Goal: find the biaxial strain in the (111) plane at which the density of CsCaH3 (cubic perovskite) reaches 3.32 g/cm³, within 0.01 g/cm³. Calculated with LDA in VASP. Settings are limited to -1, 0, +1 and +2 %. Other values cannot be run.

First calculation at 0 % gives 3.27 g/cm³.

So far the value is too low. We know that stretching a crystal usually lowers its density. That points to -1 %, which gives 3.32 g/cm³.

Close enough to 3.32 g/cm³. Search done after two runs.